Using PW91 in SIESTA, the biaxial strain in the (0001) plane is varied until the in-plane stress of ScInN2 (R-3m) lies within 0.70 GPa of −3.75 GPa. Only the settings -1.6, -0.8, +0.8 and +1.6 % were available for the runs.

With the setting at +1.6 %, the first result is 6.17 GPa. The value so far is too high. Since more stretching needs more tensile stress, the next setting is +0.8 %, which gives 3.21 GPa. According to a straight line through the two latest runs, the target should be met near −1.08 %. The nearest setting, −0.8 %, gives −3.39 GPa. Here the target of −3.75 GPa is met within the tolerance, after three runs in total.